Using optB86b-vdW in VASP 6.6.1, we calculate the band gap of 12 crystals that contain indium one by one until one reaches 1.47 eV within 0.08 eV. The crystal structures were relaxed beforehand with PBEsol.

The mean atomic mass of each candidate is already known:

| candidate | mean atomic mass (u) |
|---|---|
| AlGa3In2P6 (Cm) | 54.30 |
| AlGa4InN6 (Cm) | 42.06 |
| ScInN2 (R-3m) | 46.95 |
| LuIn3C3 (P6_3/mmc) | 79.35 |
| In4SeS3 (Pm) | 79.30 |
| YAlInN3 (P2_1) | 45.45 |
| Ga3InN4 (Cm) | 47.50 |
| Al2GaInP4 (R3m) | 45.30 |
| GaInSbN (P3m1) | 80.08 |
| AlGa2InAs4 (P-4m2) | 72.62 |
| InPd (CsCl type) | 110.62 |
| LaScInBiO6 (Pm) | 60.37 |

Earlier results for crystals that contain indium show that those with a higher mean atomic mass mostly have a smaller band gap. This guides the choice.

The first calculation, for AlGa3In2P6, gives 1.23 eV.

The value falls short, so we choose a lower mean atomic mass. Ga3InN4, with 47.50 u, gives 1.04 eV.

Ga3InN4 goes against the expected trend and lands further from the target, so more than mean atomic mass matters here. The search continues. Since the value is too low, we pick AlGa4InN6, whose mean atomic mass is lower at 42.06 u. The result is 1.45 eV.

This crystal is therefore the one looked for. Search complete after three runs.